**Target minimum direct gap for TiRuTe (half-Heusler): search over biaxial strain in the (111) plane**

The biaxial strain in the (111) plane is sought at which TiRuTe (half-Heusler) has a minimum direct gap of 0.80 eV, to within 0.02 eV. The minimum direct gap is calculated with PBE using VASP. Runs can be performed at 0, +1.5, +3 and +4.5 %, and at no other setting.

The search starts at +4.5 %, with a result of 0.71 eV. The first run used the extreme setting at one end of the available range, and its value was already too low. Only settings on one side of it could therefore raise the value, and the next run used +1.5 %, which gave 0.96 eV. Linear estimation from the last two runs places the target near +3.4 %. The closest available setting, +3 %, gives 0.80 eV. This meets the target within the tolerance. In total, three runs were needed.

The table below lists all runs described above, in the order in which they were made.

```
strain (%)  minimum direct gap (eV)
4.5                            0.71
1.5                            0.96
3                              0.80
```